Which of 14 crystals that contain tin has a formation energy of −1.3926 eV/atom, within 0.0900 eV/atom? Calculations in VASP with RPBE answer this, one candidate after another.

For every candidate, the mean atomic mass is known beforehand. The following table gives it.

| candidate | structure | mean atomic mass (u) |
|---|---|---|
| CoCuSn2 | Pnnm | 90.0 |
| CuAuSn2 | Pnnm | 124.5 |
| BeCdSn2P4 | I-4 | 60.3 |
| HfRuSn2O6 | P4/mmm | 61.3 |
| Ge2SnO6 | C222 | 40.0 |
| Si3Ge3Sn2 | P3m1 | 67.4 |
| CdSnP2 | I-42d | 73.3 |
| Ni4Si3Sn | R3 | 54.7 |
| CuAgSn2 | Pnnm | 102.2 |
| HfTiSn2O6 | P4/mmm | 56.0 |
| SnSiO4 | P-3m1 | 35.1 |
| NiCuSn2 | Pnnm | 89.9 |
| SiGeSn2 | P3m1 | 84.5 |
| ZrHfGeSnO8 | I-4 | 49.1 |

For crystals that contain tin, earlier results link mean atomic mass and formation energy. When the mean atomic mass is higher, the formation energy is mostly higher as well. This guides the search. We start with BeCdSn2P4. The calculation gives −0.1360 eV/atom. This result is too high. A crystal with a lower mean atomic mass is tried next. That is SnSiO4, with a mean atomic mass of 35.1 u. It gives −1.7483 eV/atom. The last two results define a straight line. That line reaches the target at a mean atomic mass of about 40.7 u. Of the candidates left, Ge2SnO6 is nearest (40.0 u). It yields −1.3641 eV/atom. This value is close enough to −1.3926 eV/atom. The search is complete after three runs.